**What biaxial strain in the (001) plane gives NaNiO2 (C2/m) the volume per atom we are after**

We set out to find which biaxial strain in the (001) plane gives NaNiO2 (C2/m) a volume per atom of 9.756 Å³, within 0.020 Å³, by calculating with r2SCAN in VASP. The calculations can only be run at a fixed set of settings, however: -1.5, -0.75, 0, +0.75 and +1.5 %.

A first calculation at +0.75 % comes out at 9.847 Å³. At this point the value is too high. It is well established that stretching a crystal usually gives it more volume, so -0.75 % is the sensible next step. It gives 9.645 Å³.

A linear estimate from the last two runs points to roughly +0.07 %, so the next run is at 0 %, the nearest available, giving 9.744 Å³. Close enough to the target of 9.756 Å³, that result ends the search.